The aim is to find the biaxial strain in the (001) plane that brings the volume per atom of Si3GeO8 (C2/m) to 8.28 Å³, to within 0.01 Å³. Each run is a calculation with PBEsol in Quantum ESPRESSO. Calculations are available only at -0.5, 0, +0.5 and +1 %.

The search begins at 0 %, which gives 8.24 Å³.

So far the value is too low. It is known that stretching a crystal usually gives it more volume, and this points to +1 % as the next setting. The calculation there gives 8.32 Å³.

On a straight line through the last two runs, the target falls at roughly +0.50 %. The next run is therefore at +0.5 %, which gives 8.28 Å³.

The result is within the tolerance, and with that the search is complete after three runs.